The goal is a minimum direct gap of 2.635 eV, to within 0.090 eV, among 9 films that contain magnesium. Candidates are calculated one after another with LDA in the unnamed code. The mean nearest-neighbour distance of each candidate is known from earlier calculations:

| candidate | crystal structure | film | mean nearest-neighbour distance (Å) |
|---|---|---|---|
| MgSnN2(11-20) | R3m | 6.7 Å | 1.99 |
| Mg4SiGe(101) | P4/mmm | 10.9 Å | 2.68 |
| MgV2O6(110) | C2/m | 6.4 Å | 1.72 |
| MgSiO3(11-20) | R-3 | 7.1 Å | 1.75 |
| Mg2CdHg2Te3S2(010) | Cm | 4.4 Å | 2.53 |
| MgSnTeS(11-20) | R3m | 14.2 Å | 2.61 |
| Mg2ZnCdO4(11-20) | P3m1 | 4.9 Å | 1.92 |
| MgCdS2(11-20) | P3m1 | 6.0 Å | 2.39 |
| MgCd3O4(10-10) | – | 12 Å, Mg at the surface | 2.04 |

Guide for the choice: in earlier results for films that contain magnesium, the minimum direct gap was mostly smaller where the mean nearest-neighbour distance was larger.

The first candidate is MgCdS2(11-20), with a minimum direct gap of 2.510 eV. The value falls short of the target, so the next candidate has a smaller mean nearest-neighbour distance. MgCd3O4(10-10), at 2.04 Å, gives 0.551 eV. MgCd3O4(10-10) gives a result further from the target than its mean nearest-neighbour distance would suggest. The mean nearest-neighbour distance is not all that counts, and the search goes on. Since that is too low, MgV2O6(110), with a smaller mean nearest-neighbour distance of 1.72 Å, is next. Result: 2.683 eV. That is the crystal sought. Search complete after three runs.